**Biaxial strain in the (110) plane as a handle on the strain normal to the plane of Au (fcc)**

I looked for the biaxial strain in the (110) plane that brings the strain normal to the plane of Au (fcc) to −2.2 %, within 0.4 %, using PBE in ABINIT 10.8.3. The calculations can only be done at -2.4, -1.2, +1.2 and +2.4 %. Any answer has to come from that set.

I started at +2.4 % and got −3.8 %. The value so far is too low. Since a crystal that is stretched in a plane usually gets thinner across it, the next setting to try is +1.2 %, which gave −1.9 %. This one is inside the tolerance, which ends the search. For exactly −2.2 %, interpolation between runs gives a setting of about +1.39 %.